For PbS (rock salt), the biaxial strain in the (001) plane was sought at which the band gap equalled 0.52 eV to within 0.01 eV. The band gap was calculated with PBE using SIESTA 5.4.2. Only the settings -1.5, -0.75, 0, +0.75 and +1.5 % were accessible to the calculations.

At 0 %, the initial calculation yielded 0.56 eV.

The result exceeded the target. With only one run, the direction of change was not yet known, so a further run was made at -0.75 %, which gave 0.52 eV.

As this was within the tolerance, the search stopped at that point.